# Target density of CoNi3 (R-3m): determination of the biaxial strain in the (0001) plane

The biaxial strain in the (0001) plane is sought at which CoNi3 (R-3m) has a density of 9.32 g/cm³ within 0.03 g/cm³. Each run is an LDA calculation in VASP. Runs can be performed at -1.5, 0, +1.5 and +3 % and at no other setting.

The search begins at 0 %, giving 9.73 g/cm³. The value so far is too high. Since stretching a crystal usually lowers its density, the next setting is +1.5 %, which gives 9.53 g/cm³. A linear estimate from the last two runs puts the target near +3.1 %. The closest setting available is +3 %, which gives 9.33 g/cm³. This meets the target within the tolerance, and no further runs are needed.